# Finding the thickness of a film with (110) faces at which BeS (zinc blende) reaches a target electron affinity

The task is to bring the electron affinity of BeS (zinc blende) to 3.45 eV, within 0.02 eV, by changing the thickness of a film with (110) faces. Each run is an HSE06 calculation in VASP. The structures used here come from an earlier relaxation with PBE. The available settings are 5.2, 8.6, 12.1 and 15.5 Å. Runs at any other setting are not possible.

At 15.5 Å, the first run gives 3.37 eV. The first setting lies at the end of the range. Its value is too low. So the search continues on the one side that is left, with 8.6 Å. This gives 3.51 eV.

The runs at 8.6 Å and 15.5 Å bracket the target. The next run is at 12.1 Å, in between. The result is 3.45 eV. The value matches 3.45 eV within the tolerance, and no further run is needed.